The aim was a density of states near the Fermi level of 0.251 states/eV per atom for ZrC (rock salt), to within 0.008 states/eV per atom, by adjusting the share of C replaced by N. The calculations used PBEsol in FLEUR MaX-R8.1. Runs are possible at 0, 25, 50, 75 and 100 % and at no other settings.

At 25 %, the calculation gives 0.201 states/eV per atom. The value is below the target. Since one point does not indicate the direction, I tried 0 % next, which gave 0.159 states/eV per atom. Linearly, the target would be reached at about 55 %. The nearest setting available is 50 %, and it yields 0.255 states/eV per atom. The result is within the tolerance, which ends the search after three runs.

For reference, the table below lists all runs described above, in the order in which they were made.

| share replaced (%) | DOS within 0.4 eV of the Fermi level (states/eV per atom) |
|---|---|
| 25 | 0.201 |
| 0 | 0.159 |
| 50 | 0.255 |